There are 10 crystals of three elements to choose from. We look for one with a transverse speed of sound of 2.40 km/s, within 0.10 km/s, calculating one candidate at a time with r2SCAN in VASP.

The table below lists the volume per atom of each candidate, as known from earlier calculations.

| candidate | structure | volume per atom (Å³) |
|---|---|---|
| Hg2TeS | I-42d | 30.53 |
| TaMo3C4 | Pm-3m | 10.57 |
| GeSnTe2 | P4/mmm | 29.55 |
| BeTeO4 | I-4 | 14.81 |
| HfTi3N4 | Pm-3m | 10.13 |
| GaInN2 | P3m1 | 13.51 |
| B4AsP3 | Amm2 | 12.14 |
| TaFe2W | Heusler | 13.98 |
| SrWO3 | cubic perovskite | 12.71 |
| Al3SbAs2 | Cmcm | 19.86 |

Among crystals of three elements, a larger volume per atom has in earlier results mostly gone together with a lower transverse speed of sound. The search draws on this tendency.

1. A first calculation for Al3SbAs2 gives a transverse speed of sound of 2.57 km/s.
2. This is too high, so a crystal with a larger volume per atom comes next. It is GeSnTe2, with a volume per atom of 29.55 Å³, and it gives 2.37 km/s.

This lies within the tolerance. This crystal is the one that was sought.